The question was at which pressure the elastic constant C13 of CaMgC2O6 (R-3) reaches 87.75 GPa, to within 3.00 GPa. I've tried to answer it with PBEsol calculations in VASP 6.6.1. The calculations can only be run at 0, 4, 8 and 12 GPa.

At 0 GPa, the starting point, the result was 61.73 GPa. The first run used a setting at one end of the range, and its result was too low. That leaves only the settings on one side, so I tried 4 GPa next, which gave 79.47 GPa. That step went the right way but not far enough, so I went further, to 8 GPa, which gave 96.27 GPa. None of the available settings gets within the tolerance. The target of 87.75 GPa sits between the results for 4 GPa and 8 GPa, adjacent settings, and the better of them is 4 GPa with 79.47 GPa. A linear interpolation suggests the target would be reached at about 6.0 GPa.